The question is which of 8 crystals of space group P4/mmm has a formation energy of -2.9958 eV/atom, within 0.1000 eV/atom. The formation energy is calculated for one candidate at a time with r2SCAN in GPAW.

From earlier calculations, mean nearest-neighbour distance is available for every candidate and is given in the table below.

| candidate | mean nearest-neighbour distance (Å) |
|---|---|
| Ta3Si5 | 2.724 |
| SrHf2PbO6 | 2.231 |
| CaGe2Sn | 3.125 |
| Sr2HfTiO6 | 2.148 |
| ZrHfC2 | 2.339 |
| Ba2TaFeO6 | 2.150 |
| Cs2IBr | 3.792 |
| ZnCdTe2 | 2.956 |

Previous results on crystals of space group P4/mmm were used as a guide. For these, a larger mean nearest-neighbour distance has mostly been accompanied by a higher formation energy.

The search begins with CaGe2Sn. Its formation energy comes out as -0.1986 eV/atom. To bring the result down, Sr2HfTiO6 was tried, having a smaller mean nearest-neighbour distance of 2.148 Å. It gives -3.5075 eV/atom. A straight line through the last two results puts the target at a mean nearest-neighbour distance of about 2.299 Å. Of the remaining candidates, ZrHfC2 comes nearest (2.339 Å), and it gives -1.1032 eV/atom. Taking the last two results as a straight line, the target corresponds to a mean nearest-neighbour distance of roughly 2.189 Å. Ba2TaFeO6 (2.150 Å) is the nearest remaining candidate, and -2.8577 eV/atom is obtained for it. No crystal meeting the criterion was identified in four runs. The required mean nearest-neighbour distance is estimated to lie between 2.148 Å and 2.150 Å, judging from the results obtained and the rule followed in the search. None of the candidates not yet computed has a value in that range. The best result was recorded for Ba2TaFeO6: -2.8577 eV/atom.